The aim here is to find the biaxial strain in the (001) plane that gives AlGa3O6 (Cm) a mean nearest-neighbour distance of 1.861 Å within 0.001 Å. All calculations were done with PBEsol in VASP. Only -0.75, 0, +0.75 and +1.5 % can be used as settings.

A first run at 0 % results in 1.857 Å. I found the value to be too low. As stretching a crystal usually moves its atoms apart, the next setting to try was +1.5 %, and it gave 1.865 Å.

A linear estimate from the last two points gives about +0.75 %, so I chose the nearest available setting, +0.75 %. This yields 1.861 Å. This is within the tolerance of the target, so I stopped the search here.